**Density of Co2NiCu2 (R3m) as a function of biaxial strain in the (0001) plane**

The aim is the biaxial strain in the (0001) plane giving Co2NiCu2 (R3m) a density of 9.082 g/cm³, within 0.010 g/cm³, found by MACE-MPA-0 calculations in MACE. Values exist only at -1.5, -1, -0.5 and 0 %, with no intermediate settings.

Initially, at -1 %, the value is 9.023 g/cm³. It is known that stretching a crystal usually lowers its density. As the value obtained so far is too low, -1.5 % is chosen next and yields 9.088 g/cm³. The target of 9.082 g/cm³ is thus met within the tolerance. The exact target of 9.082 g/cm³ corresponds, by interpolation, to about -1.454 %.